The question here is at which biaxial strain in the (001) plane the volume per atom of GaAuTe2 (P4/nmm) reaches 24.56 Å³, within 0.09 Å³. We'll answer it with MACE-MPA-0 calculations in MACE 0.3.16. We can only run it at -1.5, 0, +1.5 and +3 %, so those are the settings to pick from.

The first run, at 0 %, gives 25.10 Å³. The value so far is too high, and we know that stretching a crystal usually gives it more volume. That points us to -1.5 %, which gives 24.54 Å³. That lands inside the tolerance around the target of 24.56 Å³, so we stop.